## Searching crystals of space group P-62m for one with the wanted elastic constant C11

I looked for one of 13 crystals of space group P-62m with an elastic constant C11 of 73 GPa within 10 GPa, calculating the candidates one by one with PBEsol in the unnamed code. The table below gives the mean nearest-neighbour distance for each candidate, taken from earlier calculations.

| candidate | mean nearest-neighbour distance (Å) |
|---|---|
| BaI2 | 3.502 |
| Cd6SeS5 | 2.693 |
| ScIrAs | 2.579 |
| NbPdSi | 2.501 |
| K5AgTe3 | 3.119 |
| GaFe6Ge2 | 2.430 |
| Sc3Al3Ga2Ru | 2.642 |
| Zr3Al3NiCu2 | 2.558 |
| TiTaSi | 2.555 |
| Zr3Al3PdRh2 | 2.650 |
| Rb5AgTe3 | 3.206 |
| ZrTiGe | 2.674 |
| BaBr2 | 3.265 |

Among crystals of space group P-62m, a larger mean nearest-neighbour distance usually goes with a lower elastic constant C11, at least in earlier results. That steered which candidates I picked.

I started with GaFe6Ge2, which came out at 256 GPa. That is too high, so the next candidate had a larger mean nearest-neighbour distance: Rb5AgTe3, at 3.206 Å. It gave 21 GPa. A linear estimate from the last two points suggests a mean nearest-neighbour distance of roughly 3.034 Å. The closest remaining candidate is K5AgTe3 at 3.119 Å, which gave 23 GPa. Since the result is below the target, I picked Cd6SeS5, whose mean nearest-neighbour distance is smaller, at 2.693 Å. It came out at 106 GPa. I've come to the end of the search without finding a match. Going by the results so far and the rule we've been searching by, the crystal we want should have a mean nearest-neighbour distance between 2.693 Å and 3.119 Å, but none of the candidates I haven't yet tried falls in that range. Over four runs in all, the nearest I got was Cd6SeS5, at 106 GPa.